We look for the strain along [001] under uniaxial stress that brings the transverse strain of BeBrCl (Ima2) to 0.46 % within 0.06 %, using PET-OMat-S+D3(BJ) in UPET. The set of possible settings consists of -2, -1, +1 and +2 % and nothing in between.

The search begins at +2 %, which gives -0.57 %.

The current result is too low. We use the fact that a crystal that is stretched in one direction usually shrinks across it and choose +1 % as the next setting. This run gives -0.32 %.

A linear estimate puts the target at about -2.1 %. The closest available setting is -2 %, which yields 0.58 %.

The target lies between the results at -2 % and +1 %, so we run at -1 %, between them. It gives 0.26 %.

No available setting meets the tolerance. The neighbours -2 % and -1 % bracket the target 0.46 %, and -2 % comes closest with 0.58 %. Linear interpolation between them puts the target at about -1.6 %.